My target is a uniaxial stress of 7.6 GPa for Al3InN4 (Cm), with a tolerance of 0.9 GPa. I vary the strain along [010] under uniaxial stress and calculate each setting with r2SCAN in VASP 6.6.1. For this question I am limited to the settings -3, -1.5, +1.5 and +3 %, and I cannot place runs between them.

My first calculation was at +1.5 %. The result is 4.1 GPa. The value so far was too low. Since more stretching needs more tensile stress, I moved to +3 %, on the side this points to, and obtained 7.9 GPa. That is close enough to the target of 7.6 GPa, and the search ends here.